## Screening crystals of 5 elements for a target effective electron mass

This search covers 9 crystals of 5 elements. The target is an effective electron mass of 0.09 mₑ, with a tolerance of 0.01 mₑ, and I calculate the candidates singly with PBE in GPAW. For the structures I used geometries previously relaxed with LDA. Earlier calculations already provide the band gap of each candidate. I list these values here.

```
candidate       structure  band gap (eV)
Zn5CdTeSe3S2           Cm           0.86
Zn8Cd2TeSe4S5          Pm           1.07
ZrTiCd2S2O4          I4mm           0.86
Zn8Cd2Te5Se4S          Pm           0.60
Zn8Cd2Te3Se4S3         Pm           0.75
Ba2SrCaTi4O12        Imm2           2.07
AgAuHgSiS4            I-4           0.31
ScAl6Ga3In2P12         P1           1.59
Zn5CdTe2Se3S           Cm           1.04
```

Earlier results for crystals of 5 elements show that those with a larger band gap mostly have a larger effective electron mass, and I used this to guide my choice.

The first candidate is ScAl6Ga3In2P12, with an effective electron mass of 0.32 mₑ.

Since the result is too high, I moved to Zn5CdTeSe3S2, whose band gap is smaller at 0.86 eV. The result is 0.12 mₑ.

A straight line through the last two results puts the target at a band gap of about 0.75 eV. Of the remaining candidates, Zn8Cd2Te3Se4S3 comes nearest (0.75 eV), and it gives 0.11 mₑ.

From a linear estimate over the last two runs, the band gap should be about 0.53 eV. The closest remaining candidate is Zn8Cd2Te5Se4S at 0.60 eV, which gives 0.10 mₑ.

This is the crystal I was looking for, so the search ends after four runs.